Which of 8 crystals of space group P4/mmm that contain fluorine has a band gap of 5.346 eV, within 0.300 eV? Candidates are calculated one after another with LAK, run in VASP 6.6.1. The geometries used here come from an earlier relaxation with PBEsol. Listed below is the mean atomic mass of each candidate, known beforehand.

```
candidate,mean atomic mass (u)
RbNaMgF4,29.82
RbMgCuF4,35.62
Al2GaF9,24.56
Al2InF9,28.31
RbLiMgF4,27.53
ScAl2F9,22.49
K2ClF,33.16
KAgF3,40.79
```

Previous results for crystals of space group P4/mmm that contain fluorine indicate that a higher mean atomic mass mostly comes with a smaller band gap. Candidates were chosen with this in mind.

The search starts with RbLiMgF4, for which a band gap of 6.189 eV is obtained. Since the last value exceeds the target, a candidate with a higher mean atomic mass is chosen. RbNaMgF4 (29.82 u) gives 5.594 eV. This crystal is the one sought, and the search ends.